The task here is to find the biaxial strain in the (001) plane at which the mean nearest-neighbour distance of FeNiPdPt (Cmmm) comes to 2.5959 Å, within 0.0020 Å. We answer it by calculation with PBE in VASP. We are restricted to the settings -0.75, 0, +0.75 and +1.5 %, since these are the only ones for which calculations can be run.

The first run, at 0 %, gives 2.6018 Å. The value so far is too high. Since stretching a crystal usually moves its atoms apart, the next setting lies on the side that corrects this, and it is -0.75 %. It gives 2.5896 Å. Neither -0.75 % nor 0 % gives a result within the tolerance, although the target of 2.5959 Å lies between them and they are neighbours among the available settings. Of the two, 0 % is closer, at 2.6018 Å. Drawing a straight line between the two results, one reaches the target at about -0.36 %.